The question was which biaxial strain in the (100) plane brings the density of K2BaSnO4 (C2/m) to 4.76 g/cm³, give or take 0.01 g/cm³. I answered it with SevenNet-l3i5+D3(BJ) runs in SevenNet. Keep in mind that the settings are limited to 0, +1.2, +2.4 and +3.6 %.

I began with a run at +2.4 %. It came out at 4.59 g/cm³.

The value is too low. From physics, stretching a crystal usually lowers its density. So the next run uses +1.2 %. The result is 4.67 g/cm³.

Drawing a straight line through the last two points gives about -0.1 %. The closest I could run was 0 %, which gave 4.76 g/cm³.

This lies within the tolerance of the target. The search took three runs.